Share of Sn replaced by C required for a given maximum zone-centre vibration frequency of SiSn (P-6m2)

This section determines the share of Sn replaced by C for which the maximum zone-centre vibration frequency of SiSn (P-6m2) is 443.01 cm⁻¹ within 20.00 cm⁻¹. All runs use r2SCAN in VASP 6.6.1. Runs are available at 0, 33.3, 66.7, 83.3 and 100 % and at no intermediate or further settings.

The first calculation is done at 33.3 % and gives 748.09 cm⁻¹. The value is above the target, and the direction of change is not yet known, so a second run is done at 66.7 %, giving 839.34 cm⁻¹. The value moved away from the target. The next run is therefore at 0 %, on the opposite side, and gives 442.96 cm⁻¹. This meets the target within the tolerance. The search stops here, with three runs made in total.